Calculations with PBE in GPAW determine the strain along [100] under uniaxial stress at which the mean nearest-neighbour distance of Si2GeC (P-4m2) comes to 2.0832 Å, within 0.0007 Å. Calculations are available only at -3, -2, -1 and 0 %.

The search begins at -3 %, giving 2.0693 Å. Because stretching a crystal usually moves its atoms apart, a value that is too low calls for a move to -1 %. That setting gives 2.0796 Å. By a straight line through the last two results, the target lies at about -0.3 %. Run at the nearest setting, 0 %: 2.0829 Å. The target 2.0832 Å is met within the tolerance, which ends the search after three runs.